Suppose a maximum zone-centre phonon frequency without LO shift of 142 cm⁻¹ is required, within 10 cm⁻¹. Which of 9 crystals that contain bismuth provides it? We calculate candidates one at a time, using VASP with rev-vdW-DF2. Here are the candidates together with their volume per atom, taken from earlier calculations.

```
candidate            volume per atom (Å³)
Bi2Te2Se (R-3m)                    32.766
BiSbS3 (R3m)                       25.175
BiBrO (P4/nmm)                     21.187
CdSnBiSb (Pmm2)                    28.609
GeBi2Sb2Te7 (P-3m1)                32.498
Bi2O3 (Fd-3m)                      17.796
Bi2SeO2 (R3m)                      20.131
CuBiO2 (Pma2)                      16.661
Pb2Bi2Se5 (P-3m1)                  29.122
```

For crystals that contain bismuth, a larger volume per atom mostly goes with a lower maximum zone-centre phonon frequency without LO shift, as earlier results show. We use this to choose.

The first candidate is BiBrO, whose maximum zone-centre phonon frequency without LO shift comes out as 450 cm⁻¹.

To bring the value down, GeBi2Sb2Te7 is calculated (volume per atom 32.498 Å³, larger): 163 cm⁻¹.

To bring the result down, the search picks a crystal with a larger volume per atom: Bi2Te2Se (32.766 Å³). It gives 146 cm⁻¹.

That result matches the target of 142 cm⁻¹, and the search stops after three runs.